Finding a crystal with a set density among crystals of space group P-6m2

Which of 11 crystals of space group P-6m2 had a density of 7.36 g/cm³, within 0.10 g/cm³? We calculated one candidate after another with PBE+D3(BJ) in VASP 6.6.1. Below is the mean atomic mass of each candidate, which was known before the search.

```
candidate,mean atomic mass (u)
Zn2PF,45
VReSe4,92
TaWMo2S8,68
Mo2TeS3,69
Al4B4AsP3N4,23
ZrHfS4,66
GaInTe2,110
NbSbTe4,121
ZrW2MoSe8,99
ScVSe2O2,48
GaAuS2,83
```

The choice was guided by earlier results for crystals of space group P-6m2: a higher mean atomic mass mostly went with a higher density.

First, TaWMo2S8 was calculated and gave 6.37 g/cm³.

Too low: the next choice was GaAuS2, whose mean atomic mass was higher at 83 u. The result was 6.11 g/cm³.

GaAuS2 did not follow the rule of thumb, and its result moved away from the target. The mean atomic mass was clearly not all that mattered, and we kept going. To bring the value up, we picked GaInTe2, with a higher mean atomic mass of 110 u, and obtained 5.65 g/cm³.

Contrary to the rule of thumb, GaInTe2 took the result further from the target. The mean atomic mass alone did not decide the outcome, and we continued. Since the result was too low, we chose NbSbTe4, with a higher mean atomic mass of 121 u. It gave 7.32 g/cm³.

With this result the crystal was identified, and the search was complete.